**Search of crystals that contain cadmium for a given formation energy**

Target: formation energy of -2.505 eV/atom, tolerance 0.020 eV/atom, among 9 crystals that contain cadmium. Formation energy is computed per candidate, using LDA in SIESTA. Earlier calculations supply mean nearest-neighbour distance for all candidates, listed below.

| candidate | mean nearest-neighbour distance (Å) |
|---|---|
| CrCdS2 (R3m) | 2.3656 |
| CdCu2O4 (I4_1/amd) | 1.8862 |
| K2ZnCdAs2 (P-6m2) | 2.8308 |
| MgCd2AsP (P3m1) | 2.6685 |
| CdSiO3 (R-3) | 1.8599 |
| CdPbS2 (Pmmn) | 2.7081 |
| HgCdTe2 (P3m1) | 2.7898 |
| Cd4Sn2Te3Se3 (P3m1) | 2.7062 |
| Cd2Sb2Te5 (P-3m1) | 2.9820 |

For crystals that contain cadmium, a larger mean nearest-neighbour distance has mostly gone with a higher formation energy in earlier results. That trend steers the selection.

1. Starting point MgCd2AsP, result -0.222 eV/atom.
2. This is too high, so a crystal with a smaller mean nearest-neighbour distance comes next: CdSiO3, whose mean nearest-neighbour distance is 1.8599 Å. It gives -2.501 eV/atom.

This crystal meets the target within tolerance. The search stops here.